We ask at which share of In replaced by Ga the bulk modulus of InAs (zinc blende) reaches 48.72 GPa, within 0.60 GPa, and answer this with calculations using PBE in VASP. We restrict the runs to 0, 25, 50, 75 and 100 %, and no intermediate settings are computed.

The first run, at 100 %, gives 61.30 GPa. With the first run at the edge of the range and its value too high, every remaining candidate lies on one side. The search turns to 50 % and obtains 53.81 GPa. A straight line through the last two runs reaches the target at about 16 %. The nearest available setting is 25 %, and it gives 51.08 GPa. From the last two runs, a linear estimate gives about 3 %. The nearest setting we can use is 0 %, which yields 48.62 GPa. This is within the tolerance of the target value, so the search ends.